Problem: find one of 12 crystals that contain boron with a transverse speed of sound of 3.996 km/s, allowing 0.200 km/s. Calculations use PBEsol in the unnamed code, one candidate at a time. Earlier calculations give the following values of volume per atom for the candidates.

```
candidate              volume per atom (Å³)
LaB6 (Pm-3m)                         10.063
AlMo2B2 (Cmmm)                       10.936
NiB (Cmcm)                            7.840
Ni2BC (Amm2)                          7.864
Sc3Al3Ga2In3BN12 (P3)                12.189
AlInBSb3 (Imm2)                      26.695
NaMgBO3 (C2/c)                        9.985
CrB2 (P6_3/mmc)                       7.665
MgB2 (P6/mmm)                         9.482
Sc3Al3Ga5BN12 (P31m)                 11.282
Li2InBS4 (I-4)                       18.464
Ta8B3C (P422)                        13.196
```

For crystals that contain boron, earlier results indicate that the transverse speed of sound is mostly lower where the volume per atom is larger. The choice of candidates follows this trend.

The first run concerns LaB6 and gives 5.295 km/s. The result exceeds the target. We therefore choose Ta8B3C, whose volume per atom is larger (13.196 Å³), and obtain 3.362 km/s. Linear estimate from the last two points: a volume per atom of about 12.168 Å³. The closest remaining candidate is Sc3Al3Ga2In3BN12, at 12.189 Å³, which gives 3.694 km/s. This is too low, so a crystal with a smaller volume per atom is tried next: AlMo2B2, whose volume per atom is 10.936 Å³. It gives 4.442 km/s. A linear estimate based on the last two runs points to a volume per atom of about 11.683 Å³. Sc3Al3Ga5BN12, at 11.282 Å³, is the nearest remaining choice and gives 3.890 km/s. At 3.890 km/s, Sc3Al3Ga5BN12 fulfils the condition, and the search is complete after five runs.